For NaLaZn2Ag2 (Cm), the mean nearest-neighbour distance depends on the strain along [010] under uniaxial stress. Runs with PBEsol in VASP 6.6.1 are used to find where it equals 2.767 Å, within 0.001 Å. The available runs are limited to -1.6, -0.8, 0, +0.8 and +1.6 %.

The first run, at -0.8 %, gives 2.773 Å. With the value above the target, a probe at +0.8 % follows. It returns 2.767 Å. At +0.8 %, the value of 2.767 Å lies within the tolerance. The search ends after two runs.